Search over pressure for a wanted mean nearest-neighbour distance of HgPSe2 (R-3m)

The question was which pressure gave HgPSe2 (R-3m) a mean nearest-neighbour distance of 2.724 Å, within 0.001 Å. It was answered with calculations using PBE in CP2K 2026.2. Only the settings 0, 0.5, 1 and 1.5 GPa were available for the runs.

A first calculation was made at 0 GPa. The result was 2.744 Å. Because pressure usually brings the atoms closer together, a result that was too high indicated which side to search next. The workflow ran 0.5 GPa and obtained 2.737 Å. The last two runs, joined by a straight line, pointed to about 1.43 GPa. At 1.5 GPa, the closest available setting, the result was 2.724 Å. The tolerance was met at this point, and the search ended.